We search for the biaxial strain in the (0001) plane that brings the volume per atom of K2TaNbO6 (R3m) to 12.08 Å³, within 0.02 Å³, using LDA calculations in GPAW. Only the settings -2.25, -1.5, -0.75 and 0 % are accessible to the calculations.

We start at 0 % and obtain 12.31 Å³.

The current value is too high, and stretching a crystal usually gives it more volume. The search therefore moves to -1.5 %, which yields 12.08 Å³.

This is within tolerance of the target, 12.08 Å³, and the search ends after two runs.